This search covers 12 crystals that contain ruthenium. We seek a density of states near the Fermi level of 0.360 states/eV per atom within 0.050 states/eV per atom. Each candidate is calculated in turn with PBE in CP2K 2026.2. All geometries had been optimized with PBEsol before this work. The known mean atomic masses of the candidates are as follows.

<table>
<tr><th>candidate</th><th>structure</th><th>mean atomic mass (u)</th></tr>
<tr><td>Al6Ru</td><td>R-3</td><td>37.6</td></tr>
<tr><td>ZrRuSi2</td><td>Pmn2_1</td><td>62.1</td></tr>
<tr><td>FeRu2Sn</td><td>Heusler</td><td>94.2</td></tr>
<tr><td>AlCuRu</td><td>Fmmm</td><td>63.9</td></tr>
<tr><td>V4Ru4N</td><td>Imm2</td><td>69.1</td></tr>
<tr><td>ZrRu2N3</td><td>Immm</td><td>55.9</td></tr>
<tr><td>CoRu7</td><td>Im-3m</td><td>95.8</td></tr>
<tr><td>Co2NiCu2Ru3</td><td>C222</td><td>75.9</td></tr>
<tr><td>Cu5Ru</td><td>R-3m</td><td>69.8</td></tr>
<tr><td>Sr2HfRuO6</td><td>C2/m</td><td>55.1</td></tr>
<tr><td>Ni2CuRu2</td><td>C2/m</td><td>76.6</td></tr>
<tr><td>Zr3RuN4</td><td>I4/mmm</td><td>53.8</td></tr>
</table>

The choice follows a trend from earlier results for crystals that contain ruthenium: where the mean atomic mass is higher, the density of states near the Fermi level is mostly higher.

We start with Co2NiCu2Ru3. It gives 1.428 states/eV per atom. Too high, so a crystal with a lower mean atomic mass is tried: Al6Ru, at 37.6 u, which gives 0.263 states/eV per atom. Since the value is too low, we try Zr3RuN4. Its mean atomic mass of 53.8 u is higher. The result is 0.382 states/eV per atom. The result is close enough to 0.360 states/eV per atom, so this is the crystal looked for.